## Search over share of W replaced by Ta for a chosen mean nearest-neighbour distance of WS2 (single layer)

The question here is which share of W replaced by Ta brings the mean nearest-neighbour distance of WS2 (single layer) to 2.4361 Å, within 0.0080 Å. I ran PBEsol in VASP to find it. The available runs cover 0, 33.3, 66.7 and 100 % and nothing in between.

I start at 0 % and get 2.3995 Å. My first run used a setting at one end of the available range, and the value came out too low. That left only the settings on one side. I ran 66.7 % next, and it gave 2.4201 Å. The last step went the right way but not far enough, so I go further, to 100 %. It gives 2.4599 Å. This search has no successful setting. Between the neighbouring settings 66.7 % and 100 % the result passes the target of 2.4361 Å, but neither run lands within the tolerance. I record 66.7 %, at 2.4201 Å, as the closest. A straight line between the two results crosses the target at about 80 %.